The task was to find which of 9 crystals that contain tellurium has an effective electron mass of 0.370 mₑ, within 0.010 mₑ. The effective electron mass was calculated for one candidate at a time with EV93 in VASP 6.6.1. The crystal structures had been relaxed with r2SCAN beforehand.

The band gap of each candidate was already known from earlier calculations and is listed below.

<table>
<tr><th>candidate</th><th>band gap (eV)</th></tr>
<tr><td>Cd4HgTe3Se2 (R3m)</td><td>0.49</td></tr>
<tr><td>MgZnAlCuTe4 (I-4)</td><td>1.78</td></tr>
<tr><td>ZnCd4Te3Se2 (R3m)</td><td>0.88</td></tr>
<tr><td>Zn2AlCuTe4 (I-42m)</td><td>1.58</td></tr>
<tr><td>Mg2AlCuTe4 (I-42m)</td><td>1.87</td></tr>
<tr><td>In2TeS4 (I4/m)</td><td>1.94</td></tr>
<tr><td>MgCd4Te3Se2 (R3m)</td><td>0.92</td></tr>
<tr><td>InTlTeS4 (I-4)</td><td>1.36</td></tr>
<tr><td>MgHgTe2 (I-42d)</td><td>1.25</td></tr>
</table>

Earlier results for crystals that contain tellurium showed that those with a larger band gap mostly had a larger effective electron mass. This trend was used to choose the next candidate. The first candidate was Zn2AlCuTe4, with an effective electron mass of 0.137 mₑ. Too low. The next candidate, In2TeS4, had a larger band gap (1.94 eV) and gave 0.375 mₑ. This crystal matched the requirement, and the search ended after two runs.